Using rigid-ion Morse in LAMMPS 22 Jul 2025, we compute the Debye temperature of 16 crystals that contain magnesium one by one until a candidate reaches 456.79 K within 10.00 K. The table below gives the volume per atom of every candidate from earlier calculations.

| candidate | volume per atom (Å³) |
|---|---|
| Mg4SiSnO8 (P2/m) | 10.274 |
| MgSiO3 (R32) | 9.104 |
| Mg2SiO4 (spinel) | 9.679 |
| Mg2Ti3SnO10 (Cm) | 11.967 |
| Mg3ZnO4 (Pm-3m) | 9.409 |
| BaMg3O4 (Pm-3m) | 13.315 |
| MgGeSnO5 (Amm2) | 11.812 |
| Mg2ZrSiO6 (R3) | 10.528 |
| MgO (rock salt) | 9.530 |
| MgZnSi2O6 (C2/c) | 11.106 |
| MgZnO2 (R-3m) | 9.286 |
| MgGeO3 (Cm) | 10.879 |
| Mg2TiSn3O10 (Cm) | 12.640 |
| Mg3ZnO4 (P3m1) | 11.953 |
| Mg3NiSi2O8 (Pmc2_1) | 10.502 |
| MgTiSnO5 (Cmc2_1) | 12.287 |

The choice of candidates follows a trend seen in earlier results for crystals that contain magnesium. In these, a larger volume per atom usually comes with a lower Debye temperature.

MgGeO3 comes first, with a calculated Debye temperature of 547.12 K. The value exceeds the target. We therefore choose Mg3ZnO4 (P3m1), whose volume per atom is larger at 11.953 Å³, and obtain 450.10 K. This crystal fulfils the criterion, which concludes the search.